# Choosing biaxial strain in the (001) plane to set the density of GeO2 (rutile)

At which biaxial strain in the (001) plane does the density of GeO2 (rutile) reach 5.86 g/cm³, within 0.02 g/cm³? I answer this with PET-OMat-S calculations in UPET 0.3.1. Runs are available at -2, -1, 0, +1 and +2 % and at no other settings.

Starting at -2 %, I get 6.10 g/cm³. So far the result is too high. Because stretching a crystal usually lowers its density, the next run used -1 %. It gives 6.02 g/cm³. Drawing a straight line through the last two results puts the target near +1.0 %. At +1 %, the nearest setting, I obtain 5.85 g/cm³. It matches the target of 5.86 g/cm³ within the tolerance. Search complete.

For reference, I give the full list of runs in the order in which they were carried out.

| strain (%) | density (g/cm³) |
|---|---|
| -2 | 6.10 |
| -1 | 6.02 |
| 1 | 5.85 |